Question: which of the 13 crystals of space group P-6m2 that contain sulfur has a density of 6.433 g/cm³, within 0.200 g/cm³? I calculate the density with PBE in VASP 6.6.1, one candidate at a time. The mean atomic mass of each candidate, known before the search:

```
candidate  mean atomic mass (u)
RbTlS                    107.30
Ca3S                      38.07
ZnCd4S                    91.18
Sc5S                      42.81
InAgS                     84.92
SiGeS3                    39.38
Hf5S3                    123.58
Cd7S                     102.37
ScSbS3                    52.58
Be2CdS                    40.62
NbWS4                     67.50
Be3Te2S                   52.38
Ga3S2                     54.66
```

In earlier results for crystals of space group P-6m2 that contain sulfur, mean atomic masses and densities mostly rise together, a higher mean atomic mass with a higher density. That guides which candidate I try. The first crystal I calculate is ScSbS3, with a density of 3.754 g/cm³. Too low. I switch to a higher mean atomic mass, choosing InAgS at 84.92 u: 5.870 g/cm³. A straight line through the last two results puts the target at a mean atomic mass of about 93.52 u. Of the candidates left, ZnCd4S is nearest (91.18 u), and it gives 6.378 g/cm³. This is the crystal sought. Search finished after three runs.